**Finding the pressure that gives Al3B5N8 (Amm2) a set volume per atom**

The volume per atom of Al3B5N8 (Amm2) depends on the pressure. We look for the setting that gives 9.926 Å³, within 0.060 Å³. Each run uses r2SCAN+rVV10 in VASP. We can run the calculation only at 0, 2, 4 and 6 GPa.

The first run, at 2 GPa, gives 10.280 Å³. Here pressure lowers the volume per atom. Our result is too high, so 6 GPa is the sensible next step. It yields 9.588 Å³. The linear estimate from the last two runs is about 4.0 GPa. The nearest setting we can use is 4 GPa. The result is 9.888 Å³. This is close enough. We end the search here.